# Biaxial strain in the (001) plane needed for a target in-plane stress in C (diamond)

At which biaxial strain in the (001) plane does the in-plane stress of C (diamond) reach -24.990 GPa, within 2.000 GPa? Calculations with PBEsol in ABINIT 10.8.3 answer this. Values are available at -2, -1, +1 and +2 %. Other settings have no entries.

At +1 %, the first run gives 11.275 GPa.

Because more stretching needs more tensile stress, a value that is too high calls for a move to -2 %. The run with -2 % gives -25.205 GPa.

This is within the tolerance. The search ends here.

By interpolation between the runs, the value -24.990 GPa lies at about -1.98 %.